## Tuning the volume per atom of InAlN2 (R3m) through the biaxial strain in the (0001) plane

This search looks for the biaxial strain in the (0001) plane at which the volume per atom of InAlN2 (R3m) equals 12.92 Å³, with a tolerance of 0.03 Å³. The calculations are done with PET-OMAD-S in UPET 0.3.1. The accessible settings are limited to -1, 0, +1 and +2 %.

Starting at -1 %, the calculation returns 12.72 Å³. So far the result is too low. It is known that stretching a crystal usually gives it more volume. The search therefore moves to +1 %, which gives 13.09 Å³. A linear estimate from the last two results puts the target near +0.1 %. The closest setting available, 0 %, gives 12.91 Å³. The target was 12.92 Å³. This result is within the tolerance, so no further run is needed.